Using PBEsol in VASP 6.6.1, we looked for the pressure at which the lattice parameter a of K2TaNbO6 (P4/mmm) equals 3.976 Å to within 0.002 Å. The calculations can only be carried out at 0, 2, 4 and 8 GPa, so the answer has to come from among these settings.

The search begins at 0 GPa, where the value is 3.988 Å.
Our current value is too high. Physics points the way here: pressure usually shortens the lattice parameters. Following that, we moved to 4 GPa and obtained 3.962 Å.
A linear estimate based on the last two runs suggests about 1.8 GPa, so the next run is at 2 GPa, which comes out at 3.975 Å.
This meets the tolerance, and the search is finished.